**Screening crystals of four elements for a given volume per atom**

Which of 12 crystals of four elements has a volume per atom of 11.800 Å³, within 0.600 Å³? The volume per atom is calculated with PBEsol in VASP, one candidate at a time. The mean atomic mass of every candidate is already known and is listed below.

| candidate | structure | mean atomic mass (u) |
|---|---|---|
| Ga3InSb3As | Cm | 95.5 |
| Sn4TeSeS2 | Pmmm | 93.2 |
| Ti2TaWN4 | P3m1 | 64.6 |
| SrPb3Se2S2 | R-3m | 116.4 |
| CoNi2Cu4Pt | P4/mmm | 78.2 |
| InCuAgPd | F-43m | 98.2 |
| ScGa3In2N6 | Cm | 47.3 |
| CaSc2ZrO6 | I-42m | 31.7 |
| HfNbSn2O6 | P4/mmm | 60.5 |
| MnHgSeS | P3m1 | 91.6 |
| Ni2Pt2SiGe3 | I4mm | 94.2 |
| Cu2AuPdSn4 | P2/m | 113.2 |

The choice of the next candidate follows a trend from earlier results for crystals of four elements: where the mean atomic mass is higher, the volume per atom is mostly larger as well. The search starts with MnHgSeS, which gives 24.949 Å³. This is too high, so the next candidate has a lower mean atomic mass: ScGa3In2N6, with 47.3 u. It gives 13.118 Å³. The value is too high. The candidate CaSc2ZrO6 has a lower mean atomic mass, 31.7 u, and its result is 12.030 Å³. The crystal meets the criterion, so no further candidate is needed. Total: three runs.